Worked example: tuning the in-plane stress of HfSi5Ge2C4 (Pmm2) through the biaxial strain in the (100) plane

Using VASP and PBE, we search for the biaxial strain in the (100) plane at which HfSi5Ge2C4 (Pmm2) reaches an in-plane stress of -2.58 GPa within 0.40 GPa. Calculations are available only at the following settings: -1.6, -0.8, +0.8 and +1.6 %.

The first run, at +1.6 %, gives 4.24 GPa. So far the result is too high. We know that more stretching needs more tensile stress. Following that, the next run uses -0.8 % and yields -2.34 GPa. Here the result meets the target within the tolerance, and the search is complete after two runs.